### Search for the biaxial strain in the (11-20) plane that yields a target mean nearest-neighbour distance in SiGe (P-3m1)

For SiGe (P-3m1), the biaxial strain in the (11-20) plane yielding a mean nearest-neighbour distance of 2.438 Å to within 0.001 Å is sought. PET-OMat-S calculations with UPET are used for this purpose. The search was confined to the discrete settings 0, +0.8, +1.6 and +2.4 %.

At 0 %, a value of 2.417 Å is obtained.

The current value was too low. Given that stretching a crystal usually moves its atoms apart, a run at +0.8 % was carried out, and 2.428 Å was found.

From a straight line through the two most recent results, the target is expected at about +1.53 %. At +1.6 %, the nearest available setting, 2.434 Å is obtained.

A linear estimate from the last two runs places the target near +2.13 %, so the closest available setting, +2.4 %, is used next and yields 2.441 Å.

No setting meets the tolerance. The neighbouring settings +1.6 % and +2.4 % give results either side of the target of 2.438 Å, but neither lies close enough. The nearer is +2.4 %, with 2.441 Å, and a straight line between the two results reaches 2.438 Å at about +2.06 %.